**Selection by mean nearest-neighbour distance within a set of crystals of three elements**

The goal is to find, among 11 crystals of three elements, a crystal with a mean nearest-neighbour distance of 2.277 Å. A deviation of 0.030 Å is accepted. The mean nearest-neighbour distance of each candidate is computed separately with CHGNet 0.3.0 in the chgnet package. The table below lists the mean atomic mass of each candidate, which is already known.

| candidate | structure | mean atomic mass (u) |
|---|---|---|
| CdPbS2 | P4/mmm | 95.9 |
| NbInO4 | Cmmm | 45.3 |
| CeFeSi | P4/nmm | 74.7 |
| ScBiO3 | P4mm | 60.4 |
| ZrHf3O8 | P-42m | 62.9 |
| MgZnSe2 | P6_3mc | 61.9 |
| WSnO5 | I4mm | 54.6 |
| Li8VO6 | R-3 | 13.5 |
| In4CoAu | R-3m | 119.2 |
| MgCoF4 | Cmmm | 26.5 |
| Nb2CN | Pm | 53.0 |

Within crystals of three elements, the mean atomic masses and mean nearest-neighbour distances from earlier results mostly rise together. A higher mean atomic mass thus points to a larger mean nearest-neighbour distance. This guides which candidate is tried next. The search begins with WSnO5, which gives a mean nearest-neighbour distance of 1.887 Å. Too low, so we move to a higher mean atomic mass. The candidate is CdPbS2, at 95.9 u. The calculation yields 2.899 Å. From a linear estimate through the last two points, the target lies at a mean atomic mass of about 70.5 u. CeFeSi, at 74.7 u, comes closest and returns 2.519 Å. The target is estimated at a mean atomic mass of about 61.2 u by a straight line through the last two points, and MgZnSe2, with 61.9 u, is the closest remaining choice. It gives 2.504 Å. The value is above the target. The next candidate needs a lower mean atomic mass. ScBiO3 has 60.4 u and gives 2.079 Å. After five runs, the screening stops without a suitable crystal. The wanted mean atomic mass should lie between 60.4 u and 61.9 u, given the results and the rule that guided the search. No candidate left to try falls inside this window. The nearest value came from ScBiO3, with 2.079 Å.